# Screening of crystals that contain boron for a given degree of spin polarisation near the Fermi level

The search covers 8 crystals that contain boron. Degree of spin polarisation near the Fermi level is calculated successively with LDA in Quantum ESPRESSO until a value within 2.0 % of 78.9 % is found. The following table lists the known mean atomic mass of each candidate.

| candidate | structure | mean atomic mass (u) |
|---|---|---|
| MnNi3B2C2 | P-6m2 | 35 |
| Fe2CoNiB4 | Pm | 34 |
| MnPd3B2C2 | P-6m2 | 52 |
| FeCoB | Ima2 | 42 |
| Co2B | I4/mcm | 43 |
| Fe2CoNiB2 | Fmm2 | 42 |
| MnFe2NiB4 | Pm | 34 |
| FeB | Pnma | 33 |

The choice of the next candidate follows a trend seen in earlier results for crystals that contain boron: a higher mean atomic mass mostly comes with a lower degree of spin polarisation near the Fermi level. Fe2CoNiB2 is calculated first. Result: 31.5 %. The value is too low. FeB, whose mean atomic mass is lower at 33 u, is calculated next and gives 78.7 %. The result matches 78.9 %, so this crystal is the one sought. The search ends after two runs.